Tuning the transverse strain of VInC2 (P3m1) by strain along [0001] under uniaxial stress

We determine the strain along [0001] under uniaxial stress for which the transverse strain of VInC2 (P3m1) equals -0.5 % within 0.1 %, and we do so by running PET-MAD-S 1.6 calculations in UPET. For this question, the available settings are -2, -1, +1 and +2 %, and we cannot compute any values in between.

We begin with a run at -1 %, which gives 0.3 %.

So far the result is too high. We know that a crystal that is stretched in one direction usually shrinks across it. This points to +1 %, which yields -0.2 %.

A straight line through the last two runs reaches the target at about +2.2 %. The nearest available setting is +2 %, which gives -0.5 %.

The search stops here, with three runs in total, because this value matches -0.5 % closely enough.